### Tuning of the density of SiGe (Amm2) by biaxial strain in the (100) plane

Sought is the biaxial strain in the (100) plane at which SiGe (Amm2) has a density of 3.671 g/cm³, within 0.008 g/cm³. Calculations with GFN1-xTB in tblite are used. Results can be obtained at -1.2, 0, +1.2 and +2.4 % and at no intermediate or additional settings.

At +1.2 %, a value of 3.556 g/cm³ is obtained.

It is known that stretching a crystal usually lowers its density. With the current value too low, -1.2 % was therefore chosen next, and 3.667 g/cm³ was obtained. This is within the tolerance, and the search ends.